Calculations with vdW-DF-cx+U in VASP 6.6.1 were used to determine at which biaxial strain in the (0001) plane the mean nearest-neighbour distance of ZnCdTe2 (R3m) comes to 2.652 Å, within 0.001 Å. Runs are available at -3, -2, -1 and 0 % and at no other settings, which means the setting in question can only be one of these.

The search begins at 0 %, where the result is 2.675 Å. It is known that stretching a crystal usually moves its atoms apart. With the current value too high, this pointed the search toward -2 %, and the run there gave 2.659 Å. Drawing a straight line through the two most recent points puts the target at roughly -2.9 %, and the run at -3 %, the nearest available setting, yields 2.652 Å. This lies within the tolerance, so the search ends here after three runs.